We seek, among 10 crystals that contain aluminium, one with an effective electron mass of 0.463 mₑ (tolerance 0.020 mₑ). Candidates are calculated one by one with LDA in GPAW 26.7.0. We begin with the band gap of each candidate, known from earlier calculations.

| candidate | band gap (eV) |
|---|---|
| AlIn2AsP2 (I-4m2) | 0.91 |
| Al3GaSb2As2 (Cmm2) | 0.43 |
| ScAlGaN3 (P3m1) | 1.28 |
| AlP (wurtzite) | 1.79 |
| LuAlGa2S6 (R3) | 0.98 |
| LuAlO3 (R-3) | 4.80 |
| InAlSb2 (P-4m2) | 0.60 |
| YAlO3 (P3m1) | 3.10 |
| AlCuO2 (R-3m) | 2.12 |
| Al3Ga2In3As8 (Pm) | 0.59 |

Earlier results for crystals that contain aluminium show that those with a larger band gap mostly have a larger effective electron mass. This guides the choice. Starting with Al3GaSb2As2, the calculated effective electron mass is 0.124 mₑ. The result is too low, so a crystal with a larger band gap comes next: AlCuO2, with a band gap of 2.12 eV. It gives 0.716 mₑ. The linear estimate for the band gap is about 1.40 eV. The nearest candidate left is ScAlGaN3 (1.28 eV), giving 0.450 mₑ. The result agrees with the target of 0.463 mₑ within the tolerance, so this is the crystal sought.